The task here is to pick out, from 11 crystals that contain cadmium, one with a longitudinal speed of sound of 4.64 km/s to within 0.06 km/s. The longitudinal speed of sound is calculated one crystal after another, using PBE in the unnamed code. Earlier calculations give the mean nearest-neighbour distance of every candidate, listed below.

| candidate | mean nearest-neighbour distance (Å) |
|---|---|
| Cd2SeS (R-3m) | 2.79 |
| Cd2AgCCl (Imma) | 2.46 |
| Na2CdSi (F-43m) | 3.02 |
| Zn3CdSeS3 (Amm2) | 2.41 |
| Ba2Cd2BiAsF2 (P2_1/m) | 2.76 |
| Li2CdGeSe4 (I-42m) | 2.47 |
| MgZnCd2S4 (Amm2) | 2.44 |
| CdAg2GeSe4 (I-42m) | 2.52 |
| GaInCdSe4 (I-4) | 2.52 |
| Mg3CdO4 (P2/m) | 2.17 |
| Zn2Cd2SeS3 (P3m1) | 2.45 |

The choice leans on earlier results for crystals that contain cadmium, where a larger mean nearest-neighbour distance has mostly meant a lower longitudinal speed of sound.

Starting with Mg3CdO4, the calculated longitudinal speed of sound is 7.22 km/s. Too high. Going to a larger mean nearest-neighbour distance, I picked Ba2Cd2BiAsF2 (2.76 Å), which gives 3.11 km/s. That's too low, so next is a crystal with a smaller mean nearest-neighbour distance: Cd2AgCCl, at 2.46 Å. It gives 3.85 km/s. Too low. Going to a smaller mean nearest-neighbour distance, I picked Zn3CdSeS3 (2.41 Å), which gives 4.60 km/s. This crystal fits the target of 4.64 km/s. The search ends here.